At which biaxial strain in the (001) plane does the band gap of SiS2 (I-42d) come to 2.79 eV, within 0.01 eV? This is determined below with PBE+D3(BJ) in CP2K 2026.2. The settings considered here are restricted to -1.5, -0.75, 0, +0.75 and +1.5 %.

A first calculation at 0 % gives 2.74 eV.

The value is too low. To determine which way the setting should be changed, a further run is performed at +1.5 %, which gives 2.84 eV.

From a straight line through the two most recent results, the target is expected at about +0.75 %. The run is made at +0.75 %, the nearest available setting, and gives 2.79 eV.

The result is therefore sufficiently close to the target of 2.79 eV, and no further runs were needed.